Among 13 crystals of space group P-4m2 that contain nitrogen, the search looks for an elastic constant C33 of 109.0 GPa, allowing 9.0 GPa. Each candidate is calculated separately with PET-OMat-S in UPET 0.3.1. Earlier calculations give the volume per atom of each candidate:

| candidate | volume per atom (Å³) |
|---|---|
| CsLiSnN2 | 19.816 |
| Li12CrMoN8 | 9.569 |
| RbInCuN2 | 20.273 |
| ScAl5N6 | 11.277 |
| CsNaSnN2 | 22.632 |
| Li12ReMoN8 | 9.908 |
| KVCuN2 | 15.559 |
| Hf8N5 | 14.352 |
| RbScCuN2 | 19.058 |
| ScInN2 | 15.377 |
| Y2AlInN4 | 15.234 |
| B2PN | 8.771 |
| V3Zn3Ga2N2 | 14.066 |

The search is guided by earlier results for crystals of space group P-4m2 that contain nitrogen, in which a larger volume per atom mostly came with a lower elastic constant C33.

The search starts with Li12ReMoN8, which gives 149.1 GPa.

The result exceeds the target. Next comes ScAl5N6, whose volume per atom is larger at 11.277 Å³. Result: 271.4 GPa.

The result for ScAl5N6 runs against the expected trend. The volume per atom does not fully determine the outcome. Further candidates follow. Since the value is above the target, the search moves to a larger volume per atom. KVCuN2, at 15.559 Å³, yields 114.2 GPa.

This matches 109.0 GPa within the tolerance. The search ends here.